Target ionisation energy among films that contain magnesium

Among 11 films that contain magnesium, one with an ionisation energy of 6.0 eV, within 0.1 eV, is sought. Candidates are calculated one at a time with SCAN in VASP. The crystal structures were relaxed beforehand with PBEsol.

The band gap of each candidate is known from earlier calculations:

| candidate | crystal structure | film | band gap (eV) |
|---|---|---|---|
| Mg2Si(110) | antifluorite | 11.2 Å | 0.54 |
| Mg2ZnO3(10-10) | P-3m1 | 10.4 Å | 0.32 |
| Mg3H2I2Cl2(100) | – | 7 Å, I at the surface | 2.87 |
| CaMg2Bi2(0001) | P-3m1 | 22.8 Å | 0.81 |
| MgGeN2(11-20) | P3m1 | 11.2 Å | 0.93 |
| MgZnO2(100) | Pmn2_1 | 9.8 Å | 2.56 |
| MgO(001) | rock salt | 6.3 Å | 4.07 |
| Mg3H2Cl4(100) | – | 7 Å, Cl at the surface | 5.05 |
| Mg2AsCl(11-20) | R3m | 6.5 Å | 0.97 |
| MgSnO3(0001) | R-3 | 18.8 Å | 3.47 |
| Mg2SeS(010) | Pmmn | 21.3 Å | 2.52 |

The choice is guided by earlier results for films that contain magnesium: where the band gap is larger, the ionisation energy is mostly higher as well.

For Mg2AsCl(11-20), the first candidate, the ionisation energy is 4.7 eV. Too low, hence a larger band gap. MgZnO2(100), at 2.56 eV, gives 6.0 eV. The result is within the tolerance, and this crystal is the one sought.